**Search among crystals that contain silicon for a specified value of the density**

A density of 8.76 g/cm³, within 0.30 g/cm³, is sought among 16 crystals that contain silicon. For this purpose, the candidates are calculated individually with UPET 0.3.1 at the PET-OMAD-S level.

The mean atomic mass of each candidate is already known and is listed in the following table.

```
candidate           mean atomic mass (u)
Na6SiTe (Pmmm)                      36.7
VSi (Cmmm)                          39.5
Zr5SiN8 (F-43m)                     42.6
Pt8Si3Ge (P2/m)                    143.1
Ta2NbVSi4 (Pmmm)                    77.3
Si12GeC3 (Pm)                       27.9
SiPbC2 (P-4m2)                      64.8
WSiO5 (Pm)                          41.7
TaV4Si3 (I4/mcm)                    58.6
HfTi3Si2Ge2 (Pmm2)                  65.4
VW3Si6Ge2 (C2/m)                    76.4
RhSi (P2_1/c)                       65.5
W3Si4Ge2 (C2/m)                     89.9
HfPd2Si2 (I4/mmm)                   89.5
FeNiSi2 (P2_1)                      42.7
Hf2TiNbSi4 (Pmmm)                   76.3
```

In earlier results for crystals that contain silicon, the mean atomic mass and the density mostly increase together. This relation, limited to crystals that contain silicon, served as a guide in the search.

The search is started with Si12GeC3, which gives 2.88 g/cm³. As the value falls short of the target, a candidate with a higher mean atomic mass is chosen, namely Ta2NbVSi4 (77.3 u), which yields 8.68 g/cm³. This crystal is thus the one sought, and no further candidates were calculated. In total, two runs were made.